For HfRh3 (Cu3Au type), the question is which pressure brings the Fermi velocity to 4.711 ×10⁵ m/s within 0.010 ×10⁵ m/s. Calculations with r2SCAN in VASP were used to find out. It should be said that runs could only be carried out at 0, 4, 8 and 12 GPa, and no intermediate settings were considered.

I started at 4 GPa, which gives 4.801 ×10⁵ m/s. The value is above the target, but with only one result the direction is unclear, so I tried 12 GPa next, which gives 4.973 ×10⁵ m/s. A linear estimate based on the last two runs gives about -0.2 GPa. The nearest available setting is 0 GPa, and there the result is 4.710 ×10⁵ m/s. As this falls within the tolerance, no further runs were needed.